### Reaching a set maximum zone-centre phonon frequency without LO shift in Ga2AsP (R3m) by changing the strain along [0001] under uniaxial stress

The question is at which strain along [0001] under uniaxial stress the maximum zone-centre phonon frequency without LO shift of Ga2AsP (R3m) reaches 307.21 cm⁻¹, within 2.00 cm⁻¹. We answer it with GFN1-xTB calculations in tblite 0.8.0. Only -1.5, 0, +1.5 and +3 % are possible settings for a run here.

We start at 0 % and get 303.22 cm⁻¹.

The value falls short, but one run gives no direction. At +1.5 % we get 291.46 cm⁻¹.

That step went the wrong way, so we try -1.5 %, on the other side. It gives 314.28 cm⁻¹.

So the search ends without a match. -1.5 % and 0 % are adjacent settings that bracket 307.21 cm⁻¹, but neither is close enough. Of the two, 0 % is closer, giving 303.22 cm⁻¹. A linear estimate puts the crossing at about -0.5 %.